# Biaxial strain in the (001) plane as a control parameter for the density of MgZnO2 (P4/mmm)

At which biaxial strain in the (001) plane does the density of MgZnO2 (P4/mmm) reach 5.426 g/cm³, within 0.020 g/cm³? This section answers the question with rigid-ion Morse calculations in LAMMPS 22 Jul 2025. Calculations are available only at -3, -1.5, 0, +1.5 and +3 %.

Beginning at −3 %, the calculation returns 5.636 g/cm³. It is known that stretching a crystal usually lowers its density. Given a result that is too high, the search continued with −1.5 %, which gave 5.539 g/cm³.

A straight line through the previous two results crosses the target at about +0.2 %. Taking the nearest available setting, 0 %, yields 5.438 g/cm³. This satisfies the tolerance around the target 5.426 g/cm³, and the search concludes after three runs.